## Crystals that contain gallium screened for band gap

The question is which of 12 crystals that contain gallium has a band gap of 1.68 eV, within 0.10 eV. I calculated the band gap for one candidate at a time, with revPBE in VASP. The volume per atom of every candidate is already known from earlier calculations. I have listed them below.

```
candidate  structure  volume per atom (Å³)
GaAl3N4        Pm-3m                 8.889
YSc2GaN4      I4/mmm                12.272
YScGa2O6          R3                11.885
GaAuRu2       P4/mmm                15.149
Ga4InN5        I-4m2                12.775
AlGaSbAs        P3m1                27.577
GaFe2Au       P4/mmm                14.420
ScGaO3           R32                11.268
GaAuMo2       P4/mmm                16.116
YGaO3            R32                12.663
GaAuRe2       P4/mmm                15.444
ScGaN2          C2/m                10.931
```

For crystals that contain gallium, earlier results link the two properties in opposite directions. Those with a larger volume per atom mostly have a smaller band gap. I picked candidates on that basis.

GaAuRu2 came first. Its band gap is 0.00 eV.

This falls short. GaAl3N4 has a smaller volume per atom, 8.889 Å³, so I tried it next. It gives 1.67 eV.

That matches the target of 1.68 eV. The search ends with this crystal, after two runs.